This search went through 9 crystals that contain gallium to find one with a density of states near the Fermi level of 0.20 states/eV per atom, within 0.01 states/eV per atom, with the density of states near the Fermi level obtained for each candidate in turn from PBE+D3 calculations in GPAW. The crystal structures had been relaxed beforehand with PBE+D3(BJ). For all candidates, the mean atomic mass was available in advance, as listed in the following table.

| candidate | structure | mean atomic mass (u) |
|---|---|---|
| Zn2Ga2Te5 | P-3m1 | 100.9 |
| NaGaSeS | P-6m2 | 50.9 |
| GaAuSeS | P-6m2 | 94.4 |
| Ga2Te3 | R-3m | 104.4 |
| GaTlTe2 | P-6m2 | 132.3 |
| GaHgTe2 | P-6m2 | 131.4 |
| Ga2TeSe | Cm | 86.5 |
| GaAgSeS | P-6m2 | 72.2 |
| Zn2Ga2Se5 | P-3m1 | 73.9 |

For crystals that contain gallium, earlier results had shown that the mean atomic mass and the density of states near the Fermi level mostly moved in opposite directions, with a higher mean atomic mass giving a lower density of states near the Fermi level. We relied on this when choosing.

We started with Zn2Ga2Te5, which gave 0.41 states/eV per atom.

The result was above the target, and we moved to a higher mean atomic mass with GaTlTe2 (132.3 u), which gave 0.10 states/eV per atom.

A linear estimate based on the last two results gave a mean atomic mass of about 122.2 u. GaHgTe2, with 131.4 u, came nearest of the candidates left and gave 0.20 states/eV per atom.

The calculation for GaHgTe2 gave 0.20 states/eV per atom, which met the target of 0.20 states/eV per atom. In total, three runs were needed.